Calculations with PBEsol in VASP 6.6.1 are used to find the biaxial strain in the (0001) plane at which ZrNb3C4 (R-3m) has a mean nearest-neighbour distance of 2.257 Å. A deviation of up to 0.002 Å is accepted. A run can be set up at -1, 0, +1 and +2 %, but not at any other setting.

The first setting is 0 %, and it gives 2.241 Å. So far the result is too low. It is known that stretching a crystal usually moves its atoms apart. This points to +1 % as the next setting, which gives 2.251 Å. A linear estimate from the last two runs points to about +1.6 %. The closest setting on offer is +2 %. It gives 2.261 Å. The target of 2.257 Å falls between two neighbouring settings, +1 % and +2 %. Neither result is close enough. The closer of the two is +2 %, which gives 2.261 Å. Drawing a straight line between the results, the target corresponds to about +1.6 %.